Question: at what pressure does the lattice parameter a of Ta3As5 (Pmmm) reach 3.2528 Å, within 0.0050 Å? I answered this with r2SCAN calculations in VASP. There are no runs outside 0, 4, 8 and 12 GPa, so intermediate settings cannot be checked.

I began at 0 GPa and got 3.2656 Å.

The last value is too high, and pressure usually shortens the lattice parameters. The next setting is therefore 8 GPa, with a result of 3.2154 Å.

The target lies between the results at 0 GPa and 8 GPa, so next is 4 GPa: 3.2391 Å.

Result: no match. The neighbouring settings 0 GPa and 4 GPa straddle 3.2528 Å, and neither is within the tolerance. 0 GPa is nearest, at 3.2656 Å, and a linear estimate between them places the target at about 1.9 GPa.